The biaxial strain in the (001) plane at which the volume per atom of Sc2Al3Pd3 (P-4m2) reaches 16.902 Å³, within 0.010 Å³, was determined from MACE-MPA-0 calculations performed with MACE. Only the settings 0, +0.75, +1.5 and +2.25 % could be sampled in the calculations.

A first run at 0 % gave 16.604 Å³. The value obtained so far was too low. Since stretching a crystal usually gives it more volume, the search moved to +0.75 %, which gave 16.708 Å³. A straight line through the last two runs reaches the target at about +2.15 %. The nearest available setting, +2.25 %, gave 16.903 Å³. The deviation from the target of 16.902 Å³ is smaller than the tolerance, and the search was stopped at this point.